Which of 11 films that contain oxygen reaches an ionisation energy of 5.5 eV within 0.1 eV? I address this with PBEsol calculations in the unnamed code, one candidate after another.

Earlier calculations give the mean nearest-neighbour distance for each candidate, as summarised below.

| candidate | crystal structure | film | mean nearest-neighbour distance (Å) |
|---|---|---|---|
| SnO2(101) | rutile | 13.3 Å | 2.0383 |
| Mg2ZnCdO4(11-20) | P3m1 | 5.0 Å | 1.9354 |
| Si6SeO11(10-11) | – | 14 Å, Se at the surface | 1.6706 |
| SrSnO3(001) | Pnma | 8.6 Å | 2.1108 |
| SiO2(10-11) | – | 14 Å, O at the surface | 1.5970 |
| La2ScInO6(010) | P2_1/c | 11.3 Å | 2.1373 |
| Li3AlGa2O6(010) | Cm | 4.6 Å | 1.7685 |
| AmRbO2F2(11-20) | R-3m | 6.3 Å | 2.1637 |
| ThZrTiO6(010) | Cm | 7.8 Å | 1.9495 |
| Si6SO11(10-11) | – | 14 Å, S at the surface | 1.6463 |
| RbReO4(001) | I4_1/a | 16.2 Å | 1.9286 |

I guide the selection by a trend seen in earlier results for films that contain oxygen: a larger mean nearest-neighbour distance mostly comes with a lower ionisation energy.

Si6SeO11(10-11) is calculated first and gives 6.1 eV. The value lies above the target, so I select Li3AlGa2O6(010), with a larger mean nearest-neighbour distance of 1.7685 Å. I find 6.2 eV. Against expectation, Li3AlGa2O6(010) moves the result away from the target. The mean nearest-neighbour distance clearly does not tell the whole story. With the result above the target, I move to Mg2ZnCdO4(11-20), whose mean nearest-neighbour distance of 1.9354 Å is larger. The calculation gives 5.6 eV. The value agrees with 5.5 eV within the tolerance, so this crystal is the answer to the search.